Tuning the lattice parameter a of CoNi3Si8 (Pmmm) through the share of Ni replaced by Pd

The question here is at which share of Ni replaced by Pd the lattice parameter a of CoNi3Si8 (Pmmm) comes to 4.0079 Å, to within 0.0080 Å. Calculations with SevenNet-0 in SevenNet are used to find it. Keep in mind that runs are possible at 0, 33.3, 66.7 and 100 % and at no other settings.

We start with 33.3 % and obtain 3.8687 Å. The value is below the target. With only one run we cannot yet tell the direction, so we try 100 % next, which gives 4.0038 Å. Since this falls within the tolerance, the search ends after two runs.